# Searching crystals of space group P3m1 for a chosen elastic constant C13

The question was which of 10 crystals of space group P3m1 reaches an elastic constant C13 of 124.22 GPa within 3.00 GPa, and we answered it by calculating one candidate at a time with PBE in GPAW. The table below lists the mean nearest-neighbour distance of each candidate, as known from earlier calculations.

```
candidate,mean nearest-neighbour distance (Å)
Na3Li3Sb2,2.94
InBSbP,2.22
Zn2CdHgS4,2.43
Al3Sb2As,2.59
LiGaSeS,2.58
ScGaInN3,2.23
SiGe2,2.44
TiSiC2,1.94
Al2SbAs,2.54
Al2InSb3,2.71
```

The choice is guided by earlier results for crystals of space group P3m1, in which a larger mean nearest-neighbour distance mostly came with a lower elastic constant C13. For LiGaSeS, the first candidate, the elastic constant C13 is 18.48 GPa. The value is below the target, and the next candidate therefore has a smaller mean nearest-neighbour distance. For TiSiC2, with 1.94 Å, the result is 123.91 GPa. This is within the tolerance, so the crystal sought has been found after two runs.